### Solution: picking one of the crystals of space group R-3 with a set formation energy

Sought is a crystal among 10 crystals of space group R-3 whose formation energy lies within 0.070 eV/atom of -1.803 eV/atom. Calculations use rev-vdW-DF2 in VASP, one candidate after another. From earlier calculations, the candidates have the volumes per atom shown in the table.

| candidate | volume per atom (Å³) |
|---|---|
| Zr2TiSe6 | 23.915 |
| GeSnO3 | 15.681 |
| MgGeO3 | 9.891 |
| CrSiTe3 | 27.347 |
| Sn2O3 | 17.249 |
| SiSbTe3 | 32.143 |
| SnAsSe3 | 28.487 |
| MoSn2S6 | 21.605 |
| AlPSe3 | 22.518 |
| TiSn2Se6 | 24.694 |

Since earlier results for crystals of space group R-3 mostly pair a larger volume per atom with a higher formation energy, this trend directs the search. Candidate one, MoSn2S6, has a formation energy of -0.540 eV/atom. The result lies above the target, so MgGeO3, whose volume per atom is smaller at 9.891 Å³, is tried. It gives -2.349 eV/atom. Drawing a straight line through the last two results gives a volume per atom of about 13.427 Å³ for the target. Next, then, is GeSnO3 (15.681 Å³), with -1.542 eV/atom. Result: no crystal found. From the results so far and the rule that guided the search, the wanted crystal should have a volume per atom between 9.891 Å³ and 15.681 Å³, yet none of the untried candidates falls in that range. The closest result was that of GeSnO3, with -1.542 eV/atom.